**ZnO (zinc blende): the biaxial strain in the (001) plane needed for a wanted isotopically pure lattice thermal conductivity at 300 K**

Using PET-OMat-S+D3(BJ) in UPET 0.3.1, I look for the biaxial strain in the (001) plane at which ZnO (zinc blende) reaches an isotopically pure lattice thermal conductivity at 300 K of 57.4 W/(m K), within 0.8 W/(m K). I can run calculations only at the following settings: -1.2, 0, +1.2 and +2.4 %.

Run one, at 0 %: 60.5 W/(m K). That is too high, and one run does not show which way to go, so I try −1.2 %. It gives 60.9 W/(m K). That moved away from the target. The next run is on the other side, at +2.4 %, and gives 55.6 W/(m K). A straight line through the last two runs reaches the target at about +1.2 %. The nearest available setting is +1.2 %, which gives 59.7 W/(m K). Outcome: no suitable setting. +1.2 % and +2.4 % are neighbouring settings whose results enclose 57.4 W/(m K), but each misses the tolerance. Best of the two is +2.4 % (55.6 W/(m K)). By linear interpolation the target would be met at about +1.9 %.

The table below lists every run described above, in the order I made them.

```
strain (%)  lattice thermal conductivity at 300 K, single isotopes (W/(m K))
0                                                                       60.5
−1.2                                                                    60.9
2.4                                                                     55.6
1.2                                                                     59.7
```